### Finding a crystal with a wanted formation energy among crystals of space group P-4m2 that contain arsenic

Here we look for a crystal with a formation energy of −0.31 eV/atom, within 0.02 eV/atom, among 12 crystals of space group P-4m2 that contain arsenic. One candidate at a time is calculated with LDA using CP2K 2026.2.

The table below collects the mean nearest-neighbour distance for all candidates, known from earlier calculations.

```
candidate   mean nearest-neighbour distance (Å)
AlGaIn2As4                               2.4923
Al6AsP5                                  2.3606
Ga6AsP5                                  2.3500
In6AsP5                                  2.5387
AlInAs2                                  2.4911
ZrTiCo2As2                               2.4194
AlGa2AsP4                                2.3659
GaAlAs2                                  2.4352
Al2SbAs                                  2.5116
Al2AsP                                   2.3812
In2AsP                                   2.5597
AlSbAs2                                  2.5251
```

Here a trend helps: among crystals of space group P-4m2 that contain arsenic, a larger mean nearest-neighbour distance mostly goes with a higher formation energy, according to earlier results. This guides which candidate to try next. We begin with GaAlAs2. Its calculated formation energy is −0.41 eV/atom. That falls short, so the next candidate is AlInAs2, with a larger mean nearest-neighbour distance of 2.4911 Å. Its result is −0.34 eV/atom. From the last two results, a linear estimate points to a mean nearest-neighbour distance of roughly 2.5151 Å. We try Al2SbAs, whose mean nearest-neighbour distance of 2.5116 Å is nearest, and obtain −0.32 eV/atom. That value is close enough to the target of −0.31 eV/atom, and this crystal is the one the search was after. It took three runs.